# Search over biaxial strain in the (0001) plane for a specified mean nearest-neighbour distance of Si5Ge6Sn (P3m1)

This entry records a search for the biaxial strain in the (0001) plane at which Si5Ge6Sn (P3m1) has a mean nearest-neighbour distance of 2.463 Å, to within 0.002 Å. All runs use GFN1-xTB in tblite 0.8.0. Calculations could be carried out only at the following settings: -1.5, 0, +1.5 and +3 %.

At +1.5 %, the result was 2.476 Å.

Given that stretching a crystal usually moves its atoms apart, a value that is too high indicates on which side the next setting should lie. Accordingly, 0 % was chosen and gave 2.463 Å. The target is thus met within the tolerance, and the search concludes.